## Searching crystals that contain nitrogen for a wanted density

This entry follows a search through 11 crystals that contain nitrogen for a density of 3.2 g/cm³, within 0.1 g/cm³. Each candidate is calculated in turn with PBE+D2, using Quantum ESPRESSO.

The mean atomic mass is already known for every candidate and is listed below.

| candidate | mean atomic mass (u) |
|---|---|
| Al3As2N (P3m1) | 41 |
| AlN (zinc blende) | 20 |
| Al3InN4 (P-43m) | 31 |
| AlN (wurtzite) | 20 |
| Mg4N (Pm-3m) | 22 |
| InAlN2 (P-4m2) | 42 |
| YAl3N4 (Pmmm) | 28 |
| InN (zinc blende) | 64 |
| MoN (P6_3mc) | 55 |
| TiN (rock salt) | 31 |
| SrGeN2 (P4/nmm) | 47 |

Since earlier results for crystals that contain nitrogen show a higher mean atomic mass mostly going with a higher density, the search follows that pattern when choosing candidates.

1. The first candidate is SrGeN2, with a density of 5.6 g/cm³.
2. That is too high, so next comes a crystal with a lower mean atomic mass: YAl3N4, at 28 u. It gives 4.6 g/cm³.
3. Too high. We move to a lower mean atomic mass and try AlN (zinc blende) (20 u), which gives 3.2 g/cm³.

So this is the crystal we were looking for.